# Screening crystals of space group P-3m1 that contain oxygen for a specified band gap

The question considered is which of 11 crystals of space group P-3m1 that contain oxygen reaches a band gap of 2.64 eV, with a tolerance of 0.20 eV. The band gap is computed candidate by candidate, with r2SCAN in the unnamed code. Earlier calculations give the following values of formation energy for the candidates.

| candidate | formation energy (eV/atom) |
|---|---|
| ScAlCu2O4 | -2.368 |
| GaInCu2O4 | -1.364 |
| Hf2TiO6 | -3.478 |
| V2Au4O7 | -0.899 |
| HfAu2PbO4 | -1.334 |
| Ba3Zr2HfO9 | -3.618 |
| HfAg2PbO4 | -1.360 |
| BaSr2MgSi2O8 | -3.269 |
| Hf3SnPb2O9 | -2.659 |
| LaGa2BiO6 | -2.171 |
| Mg2GeO4 | -2.496 |

Earlier results for crystals of space group P-3m1 that contain oxygen show that those with a higher formation energy mostly have a smaller band gap. This guides the choice of the next candidate.

The first calculation, for V2Au4O7, yields 0.00 eV.

Since the result is below target, LaGa2BiO6 is chosen for its lower formation energy of -2.171 eV/atom. It gives 2.63 eV.

The search therefore ends with this crystal, having required two runs in total.